**Locating a prescribed minimum direct gap within crystals that contain silicon**

Which of 8 crystals that contain silicon has a minimum direct gap of 2.76 eV, within 0.07 eV? The minimum direct gap is calculated with revPBE in Elk 10.4.9, one candidate at a time. The crystal structures were relaxed beforehand with PBE.

Known beforehand for all candidates is the mean atomic mass, given here:

```
candidate	structure	mean atomic mass (u)
VCoSi	half-Heusler	45.99
SiGe	wurtzite	50.36
SiGeO4	Cmmm	27.45
SnSiO4	Cmmm	35.13
TiPtSi	half-Heusler	90.34
SiGe	Cm	50.36
SiC	zinc blende	20.05
SiGe	zinc blende	50.36
```

For crystals that contain silicon, earlier results link a higher mean atomic mass to a smaller minimum direct gap in most cases. Candidates are chosen with this in mind.

The calculation for SiC comes first and yields 4.54 eV. Too high. A crystal with a higher mean atomic mass is chosen, SiGe (Cm) (50.36 u), and gives 1.07 eV. Linear estimate from the last two results: a mean atomic mass of about 35.60 u. The closest remaining candidate is SnSiO4, at 35.13 u. Result: 1.85 eV. Since the value is below the target, the search moves to a lower mean atomic mass. SiGeO4, at 27.45 u, yields 2.76 eV. The target is met by SiGeO4, at 2.76 eV, after four runs.